## Target maximum zone-centre phonon frequency without LO shift among crystals that contain nickel

We want to find, among 10 crystals that contain nickel, one with a maximum zone-centre phonon frequency without LO shift of 271.2 cm⁻¹, give or take 7.0 cm⁻¹. Candidates are calculated one after another with PBEsol in VASP.

The table below gives the mean atomic mass of each candidate, which is already known.

| candidate | structure | mean atomic mass (u) |
|---|---|---|
| ZrNiGe | half-Heusler | 74.2 |
| In2Ni | I4/mcm | 96.1 |
| NiCu2Ag | P-3m1 | 73.4 |
| AlNiCu2 | P2/m | 53.2 |
| NiPd2PtSi4 | Pm | 72.4 |
| NiSe | wurtzite | 68.8 |
| Ni3Sn | Cu3Au type | 73.7 |
| Ni3N4 | Fd-3m | 33.2 |
| Mn2CoNi | P4/mmm | 56.9 |
| Al4Co2NiPt | P4/mmm | 59.9 |

For crystals that contain nickel, previous results suggest that the maximum zone-centre phonon frequency without LO shift is usually lower when the mean atomic mass is higher. This steers the search.

The search begins with Ni3Sn, giving 262.1 cm⁻¹. The value falls short of the target, which points to a lower mean atomic mass. The next candidate is NiCu2Ag, with 73.4 u, giving 272.3 cm⁻¹. That matches the target of 271.2 cm⁻¹, and the search stops after two runs.